## Looking for the right band gap among crystals of space group P1

The search here runs through 9 crystals of space group P1, looking for a band gap of 2.722 eV within 0.080 eV. Each candidate is calculated in turn with PBEsol, using VASP.

Known values of mean atomic mass for all candidates are collected below.

```
candidate,mean atomic mass (u)
YSc2InN4,44
Ga4TeSe2S3,66
ZrVTe3S5,69
Al2Ga4AsP5,47
AlGaIn4As4P2,76
AlGa2InSb4,96
Na6B2Se5S,42
Zn2Pb2SbAsP2,100
ScGa11Ge6O30,36
```

Previous results offer a hint for crystals of space group P1: where the mean atomic mass is higher, the band gap is mostly smaller.

1. To begin, ZrVTe3S5 is calculated. Its band gap is 0.000 eV.
2. To bring the value up, a crystal with a lower mean atomic mass is chosen: ScGa11Ge6O30, at 36 u. It gives 2.696 eV.

This is the crystal the search was looking for, found after two runs.